## Which of the crystals that contain magnesium has the wanted band gap

Candidates: 12 crystals that contain magnesium. Wanted: a band gap of 3.973 eV, tolerance 0.200 eV. The band gap is computed candidate by candidate with LDA in ABINIT. The input structures had been relaxed with r2SCAN first. Known mean atomic mass of each candidate:

```
candidate,structure,mean atomic mass (u)
Mg3ZnO4,P-43m,25
Mg4SiSnO8,F-43m,27
Mg3ZnSe4,P-43m,57
Mg2SnPBr3,P4/mmm,63
MgCo6P4,P-6m2,46
Mg2TeSe,R-3m,64
Mg4SiGeO8,F-43m,23
MgZnCd2O4,Pm,47
MgSiAs2,P3m1,51
MgSiP2,P3m1,29
Mg2Ge,P-62m,40
Mg4HfSiO8,F-43m,31
```

Guide for this search: among crystals that contain magnesium, those with a higher mean atomic mass mostly have a smaller band gap. This comes from earlier results. The first candidate is Mg4SiSnO8. Its band gap comes out as 3.169 eV. The result is below the target. Mg4SiGeO8 has a lower mean atomic mass (23 u) and is tried next. It gives 3.974 eV. The target was 3.973 eV. This crystal meets it. No further candidates are needed.